## Finding a target minimum direct gap among crystals of space group R3m

The task: find, among 10 crystals of space group R3m, a crystal whose minimum direct gap is 1.43 eV, within 0.06 eV. Each candidate gets its own PBE+D3(BJ) calculation in CP2K.

From earlier calculations, each candidate has the following volume per atom:

```
candidate	volume per atom (Å³)
AlBSbAs	20.933
MgZn3Cd3Se7	25.677
Al2GaIn2As5	25.135
Ga3InP4	21.685
AlBP2	15.679
Bi2TeSeS	29.053
GaAlAs2	22.880
AlGaIn2P4	23.010
SbAsTe2Se	27.648
ZnAlInO4	11.438
```

The choice follows a trend seen in earlier results for crystals of space group R3m. Those with a larger volume per atom mostly have a smaller minimum direct gap.

We begin the search with Al2GaIn2As5 and obtain 0.16 eV.

That is too low, so we turn to a crystal with a smaller volume per atom: ZnAlInO4, with 11.438 Å³. It gives 1.80 eV.

Joining the last two results with a straight line, we expect the target near a volume per atom of 14.528 Å³. The nearest candidate left is AlBP2, with 15.679 Å³. It yields 1.60 eV.

Linear estimate: a volume per atom of about 19.284 Å³. Among the remaining crystals, AlBSbAs (20.933 Å³) comes nearest, and its result is 1.30 eV.

After four runs, we stop the search. The rule and the results point to a volume per atom between 15.679 Å³ and 20.933 Å³, and no candidate we have not yet tried lies in that window. AlBSbAs comes closest, with 1.30 eV.